Which of 12 crystals that contain gallium has a mean nearest-neighbour distance of 2.14 Å, within 0.03 Å? We calculated the mean nearest-neighbour distance with PBEsol in VASP, one candidate at a time.

The candidates and their previously known mean atomic mass are as follows.

```
candidate      structure  mean atomic mass (u)
Ga2SbN             P-4m2                    69
VGaO4            P-42_1m                    31
Al2GaInSbAs3          Pm                    73
Ga5SbAs2P2           R3m                    68
Al2Ga3Sb3P2           Cm                    69
AlGaCu6F12          R-3m                    35
GaInSbP       I2_12_12_1                    84
Sc2AlGaInN5         C2/m                    37
LaSc6GaN8           C2/m                    37
Al3Ga3InSb7           Cm                    90
Ga3AlAs4              Pm                    67
GdGa                R-3m                   113
```

The choice of candidates was guided by earlier results for crystals that contain gallium, in which a higher mean atomic mass mostly goes with a larger mean nearest-neighbour distance.

The first candidate, Ga5SbAs2P2, gives a mean nearest-neighbour distance of 2.42 Å. With the value above the target, the search moved to Sc2AlGaInN5, a crystal with a lower mean atomic mass (37 u), which gives 2.16 Å. As this value matches the target within the tolerance, the search ends with this crystal, after two runs in total.